Here is the question. At which biaxial strain in the (001) plane does the mean nearest-neighbour distance of Rb2Se (antifluorite) reach 3.5089 Å, within 0.0020 Å? We answer it with r2SCAN calculations in VASP. There are runs at -0.75, 0, +0.75 and +1.5 %. Those are the only settings we can use.

The search begins at 0 %, which gives 3.4867 Å. Right now we are too low. From physics, stretching a crystal usually moves its atoms apart. So the next run should use +0.75 %. That run gives 3.4974 Å. A linear estimate from the last two points puts the target near +1.56 %. We run at +1.5 %, the closest available setting. That gives 3.5084 Å. This is close enough to 3.5089 Å. We are done, after three runs.

All the runs are collected in the table that follows. The order is the order in which they were made.

| strain (%) | mean nearest-neighbour distance (Å) |
|---|---|
| 0 | 3.4867 |
| 0.75 | 3.4974 |
| 1.5 | 3.5084 |